## Finding a target effective electron mass among crystals that contain sulfur

This section looks for an effective electron mass of 0.427 mₑ, within 0.020 mₑ, among 13 crystals that contain sulfur. We compute the effective electron mass of each candidate separately, with LDA in GPAW 26.7.0.

The following table lists the minimum direct gap of the candidates. All values come from earlier calculations.

\begin{tabular}{lrr}
\hline
candidate & structure & minimum direct gap (eV) \\
\hline
BeCd2Te2S & I-4m2 & 0.940 \\
WMoTe2S2 & Cm & 1.169 \\
HgPbS2 & R3m & 0.891 \\
MoTeS & R3m & 1.279 \\
Al2CS & R3m & 1.675 \\
CsLaS2 & R-3m & 2.347 \\
Al2SeS & R3m & 2.336 \\
In2Au2Se3S & C2 & 0.680 \\
Li2Bi2Se3S & Imm2 & 0.590 \\
Sr2ZrSnS2O4 & I4/m & 3.047 \\
SiSn3S8 & R-3m & 0.808 \\
Cd8SeS7 & P3m1 & 0.610 \\
Mg2Cd2SeS3 & Pmm2 & 1.560 \\
\hline
\end{tabular}

Earlier results for crystals that contain sulfur show that those with a larger minimum direct gap mostly have a larger effective electron mass. This guides the choice of candidate. The search begins with CsLaS2, which gives an effective electron mass of 0.529 mₑ. Too high. The next candidate should have a smaller minimum direct gap. Al2CS, at 1.675 eV, gives 0.317 mₑ. Too low. The next candidate should have a larger minimum direct gap. Al2SeS, at 2.336 eV, gives 0.427 mₑ. The crystal matches the target within the tolerance. The search ends.